**NbV2In (Ama2): choice of biaxial strain in the (001) plane for a target density of states near the Fermi level**

For NbV2In (Ama2), the biaxial strain in the (001) plane is varied until the density of states near the Fermi level comes within 0.01 states/eV per atom of 1.24 states/eV per atom. All runs use PBE in VASP. Calculations can be run at -1.5, -0.75, 0, +0.75 and +1.5 % and at no other settings.

The search starts at 0 %. The result there is 1.30 states/eV per atom.

The result is too high. With only one point, the direction is unknown. A second run at -0.75 % gives 1.24 states/eV per atom.

The result meets the target within the tolerance. No further runs are needed.